Finding the strain along [111] under uniaxial stress that gives GaP (zinc blende) a target volume per atom

We ask at which strain along [111] under uniaxial stress the volume per atom of GaP (zinc blende) reaches 21.14 Å³, within 0.03 Å³, and answer with PET-OMat-S calculations in UPET. Runs are available at -2, -1, 0, +1 and +2 % and at no other setting.

Our first run uses 0 % and returns 20.87 Å³.

It is known that stretching a crystal usually gives it more volume. As the present result is too low, the search continues with +2 % and finds 21.15 Å³. The result lies within the tolerance, which ends the search after two runs.